Goal: a minimum direct gap of 1.07 eV for TiGeO4 (Cmmm), within 0.01 eV, by adjusting the biaxial strain in the (010) plane. All runs use PBE in CP2K. The workflow only runs at a fixed set of settings, so I can choose among -0.5, 0, +0.5 and +1 % and no other values.

My first run is at +1 % and gives 1.04 eV. Because the first run, at the end of the range, gave a value that was too low, I could only move in one direction. I chose 0 % and obtained 1.10 eV. A straight line through the last two runs reaches the target at about +0.50 %. The nearest available setting is +0.5 %, which gives 1.07 eV. That is within the tolerance, so the search stops here.